The task: find the pressure at which Re (hcp) has a shortest interatomic distance of 2.725 Å, give or take 0.004 Å. Calculations with r2SCAN, run in the unnamed code, will answer it. Keep in mind that runs can only be done at the following settings: -2, -1, 0, 3, 7, 15, 50, 75 and 100 GPa.

To begin, a run at 0 GPa yields 2.741 Å.

So far the value is too high. Since pressure usually brings the atoms closer together, the next setting should lie on the side this points to, so we try 50 GPa. It gives 2.648 Å.

From the last two runs, a linear estimate puts the target at roughly 8.6 GPa. We take 7 GPa, the nearest available setting, and obtain 2.725 Å.

Here the result matches the target of 2.725 Å within the tolerance, and the search ends.